Here we search 12 films with (10-10) faces for a surface energy of 1.372 J/m². The tolerance is 0.060 J/m². We calculate one candidate after the other with EAM in LAMMPS 22 Jul 2025.

Here is the mean nearest-neighbour distance of each candidate, as found in earlier calculations.

```
candidate,crystal structure,film,mean nearest-neighbour distance (Å)
Ag2Au7(10-10),P-31m,8.6 Å,2.75
AgAu(10-10),R-3m,6.8 Å,2.77
Fe3Co3NiPd2(10-10),P31m,3.8 Å,2.47
AlAg(10-10),P-3m1,10.3 Å,2.81
NiCu2Ag(10-10),P-3m1,9.2 Å,2.54
Fe2Ni(10-10),P-3m1,7.0 Å,2.43
Zr(10-10),hcp,13.8 Å,3.15
TaCu(10-10),R-3m,4.0 Å,2.59
Co(10-10),hcp,8.6 Å,2.46
AuPd(10-10),R-3m,6.5 Å,2.71
W2Mo(10-10),CdI2 type,15.4 Å,2.70
CuPt(10-10),R-3m,5.4 Å,2.55
```

We can lean on earlier results for films with (10-10) faces. In those, crystals with a larger mean nearest-neighbour distance mostly had a lower surface energy. The choice follows this trend. First up is Co(10-10), with a surface energy of 2.384 J/m². That is too high. So next we pick a crystal with a larger mean nearest-neighbour distance: AgAu(10-10), at 2.77 Å. It gives 1.066 J/m². A linear estimate through the last two points gives a mean nearest-neighbour distance of about 2.70 Å. Among the remaining crystals, W2Mo(10-10) is nearest (2.70 Å). We get 2.987 J/m². Using a straight line through the last two results, we aim for a mean nearest-neighbour distance near 2.76 Å. The best match left is Ag2Au7(10-10), at 2.75 Å. It gives 1.066 J/m². The linear estimate from the last two results is a mean nearest-neighbour distance of about 2.74 Å. AuPd(10-10), at 2.71 Å, is the nearest one left. Its result is 1.375 J/m². That is close enough to 1.372 J/m². This crystal is the one we wanted.